Locating a desired ionisation energy among films that contain tellurium

Among 9 films that contain tellurium, we searched for one with an ionisation energy of 5.38 eV, within 0.03 eV, calculating the ionisation energy with HSE06 in VASP 6.6.1 for one candidate at a time. The geometries were taken from an earlier relaxation with PBEsol. Earlier calculations had provided the band gap for every candidate, as summarised in the following table.

```
candidate          crystal structure                     film  band gap (eV)
Bi4Te3S3(010)                     Cm                    8.4 Å          1.465
Hg2Pb3Te5(11-20)                   –  11 Å, Hg at the surface          0.669
BaTe(110)                  rock salt                    9.8 Å          2.247
HgTe(110)                zinc blende                    4.6 Å          1.991
GeSnTeS(11-20)                   R3m                    8.2 Å          1.103
MgTe(11-20)                 wurtzite                    6.8 Å          3.489
Sc2Ge2Te3Se2(010)                 Cm                    8.5 Å          1.642
MgZnHgTe3(11-20)                P3m1                    6.7 Å          2.286
Te5Se(100)                        C2                   17.6 Å          0.858
```

Among films that contain tellurium, a larger band gap had mostly gone with a higher ionisation energy in earlier results, and this was used to select the next candidate.

We began with Hg2Pb3Te5(11-20), which gave 5.12 eV. Since the value fell short of the target, the next candidate was chosen with a larger band gap. The calculation for GeSnTeS(11-20) (1.103 eV) yielded 4.90 eV. Contrary to the guiding tendency, the result for GeSnTeS(11-20) moved away from the target. Factors other than the band gap evidently played a role, and the search continued. To raise the result, we selected HgTe(110), whose band gap of 1.991 eV was larger, and obtained 5.39 eV. The search among crystals ended here, as this candidate matched the target within the tolerance.